The band gap of crystals of three elements: locating a target value

The question to be answered is which of 14 crystals of three elements has a band gap of 2.3 eV, within 0.1 eV. The band gap is calculated for one candidate at a time with HSE06@PBE in GPAW 26.7.0. The calculations were performed on structures previously relaxed with PBEsol. The following table gives the known mean atomic mass of every candidate.

| candidate | structure | mean atomic mass (u) |
|---|---|---|
| MgZnF4 | Cmmm | 28 |
| Zn4Te3Se | Pm | 90 |
| ZnGa2S4 | I-4 | 48 |
| ZnWO4 | P2/c | 52 |
| Cd4HgS5 | Cm | 81 |
| KZnSb | P-6m2 | 75 |
| SiGe3O8 | P2 | 31 |
| Mg3Se2S | P3m1 | 44 |
| InAlN2 | R-3m | 42 |
| Ag2SnCl6 | Fm-3m | 61 |
| Hf3Si3N8 | R3 | 52 |
| NaTaN2 | R-3m | 58 |
| MgZnSe2 | R-3m | 62 |
| Zn2SeS | F-43m | 60 |

The selection is guided by earlier results for crystals of three elements, in which a higher mean atomic mass mostly accompanies a smaller band gap.

1. The search is begun with ZnWO4, for which 4.7 eV is obtained.
2. A value above the target calls for a crystal with a higher mean atomic mass. The choice falls on KZnSb (75 u), which yields 1.2 eV.
3. From a linear estimate based on the last two results, the target should be met at a mean atomic mass near 68 u. The closest candidate left is MgZnSe2, with 62 u, for which 1.1 eV is obtained.
4. The rule of thumb is not followed by MgZnSe2, whose result lies further from the target. Factors other than the mean atomic mass must therefore play a part, and the search is continued. Since the result falls short of the target, the next candidate should have a lower mean atomic mass. NaTaN2 is chosen (58 u), and 2.3 eV is obtained.

The search is concluded here, as this crystal gives the required value.